Goal: a mean nearest-neighbour distance of 2.647 Å (tolerance 0.003 Å) for HgPbSeS (R3m), by adjusting the pressure. Method: rev-vdW-DF2 in VASP 6.6.1. Only the settings 0, 1, 2 and 3 GPa are open to me for calculations.

I began with a run at 0 GPa, which gave 2.703 Å.

The last value was too high. Because pressure usually brings the atoms closer together, I chose 2 GPa for the next run, and it gave 2.663 Å.

A straight line through the last two runs reaches the target at about 2.8 GPa. The nearest available setting is 3 GPa, which gave 2.646 Å.

The result lies within the tolerance of the target, so no further runs are needed.